Among 11 crystals that contain selenium, we seek one with a minimum direct gap of 0.34 eV to within 0.03 eV, calculating the minimum direct gap with LAK in VASP 6.6.1 for one candidate at a time. The calculations employ structures relaxed in advance with r2SCAN+D3(BJ).

For each candidate, the mean atomic mass is available in advance and is shown below.

| candidate | mean atomic mass (u) |
|---|---|
| ZrHf4Se10 (C2/m) | 106.3 |
| In4Se3S (P3m1) | 91.0 |
| WMoSeS3 (P3m1) | 75.8 |
| GaInSe2 (R3m) | 85.6 |
| Mo4Se5S3 (Cm) | 72.9 |
| Sn3Se4S2 (P3m1) | 81.8 |
| MoSeS (R3m) | 69.0 |
| Sb2Te2Se (P-1) | 115.5 |
| Sn2Se3S (P2_1/m) | 84.4 |
| Al4TeSeS2 (P3m1) | 47.3 |
| Ga3In5Se8 (P3m1) | 88.4 |

Previous results for crystals that contain selenium reveal an inverse correlation: those with a higher mean atomic mass mostly exhibit a smaller minimum direct gap. This informs the order of evaluation. The search starts with GaInSe2, yielding 1.25 eV. The result is above the target, so ZrHf4Se10, with a higher mean atomic mass of 106.3 u, is calculated next and gives 0.94 eV. As this exceeds the target, a crystal with a higher mean atomic mass is chosen next: Sb2Te2Se, with 115.5 u, which gives 0.33 eV. This crystal thus satisfies the target, and the search ends after three runs in total.